Which of 17 crystals that contain oxygen has a shear modulus of 29 GPa, within 3 GPa? We calculate the shear modulus one candidate at a time with PBE in the unnamed code.

Below is the volume per atom of each candidate, as obtained in earlier calculations.

```
candidate	volume per atom (Å³)
Ba2ZrNbO6 (P4/mmm)	14.6
Cu3AgSO (R3m)	17.2
LaInCu2O4 (C2/m)	16.4
CsSe2O6 (Fd-3m)	13.7
SrTi2PbO6 (Pmm2)	13.9
Sr3BAsO3 (P6_3/mmc)	20.0
Sr2TiPbO6 (P4/mmm)	14.0
GeO2 (P4_12_12)	15.8
WO3 (ReO3 type)	14.0
NaCuO2 (C2/m)	12.2
NaYZr2O6 (Fm-3m)	14.0
Nb2ZnCdO7 (C2)	14.9
ZrTiN2O (Cc)	11.8
Be2Al3GaO8 (Pm)	10.8
TaNbO5 (Pmc2_1)	17.9
LuSc3Al2Ga2O12 (R3)	10.7
Ba4ZrTiSn2O12 (I4/mmm)	14.3
```

For crystals that contain oxygen, earlier results link a larger volume per atom to a lower shear modulus in most cases. Candidates are picked with this in mind.

The first result, for Be2Al3GaO8, is 61 GPa.

Since the value is above the target, we turn to CsSe2O6, with a larger volume per atom of 13.7 Å³. It returns 81 GPa.

CsSe2O6 did not follow the expected trend: its result lies further from the target. Other factors besides the volume per atom matter, and the search continues. To bring the value down, the next candidate has a larger volume per atom. This is Cu3AgSO at 17.2 Å³, giving 8 GPa.

A linear estimate from the last two results gives a volume per atom of about 16.2 Å³. The closest remaining candidate is LaInCu2O4, at 16.4 Å³, which yields 26 GPa.

The result is close enough to 29 GPa, and this crystal completes the search.